**Adjustment of the strain normal to the plane of SrGaSiH (P3m1) by variation of the biaxial strain in the (0001) plane**

This page records a search for the biaxial strain in the (0001) plane that gives SrGaSiH (P3m1) a strain normal to the plane of -0.8 %, within 0.2 %. All runs were made with PET-MAD-S 1.6 in UPET 0.3.1. Only the settings -2, -1, +1 and +2 % can be used for the runs.

The first run is made at +2 %, and -1.7 % is obtained. It is known that a crystal that is stretched in a plane usually gets thinner across it. With the current value too low, the search was therefore moved to +1 %, which gave -0.8 %. This result is accepted, as it falls within the tolerance of the target. The search required two runs.